We look for the biaxial strain in the (001) plane at which TaVO5 (C2/m) has a volume per atom of 16.877 Å³, within 0.020 Å³. The runs use PET-OMat-S in UPET. The calculations are restricted to the settings -1, 0, +1 and +2 %.

Starting at +2 % gives 17.111 Å³. The value so far is too high. Since stretching a crystal usually gives it more volume, the next run uses 0 %. It gives 16.871 Å³. The deviation from the target 16.877 Å³ is within the tolerance. The search ends here. Interpolation places exactly 16.877 Å³ at roughly +0.05 %.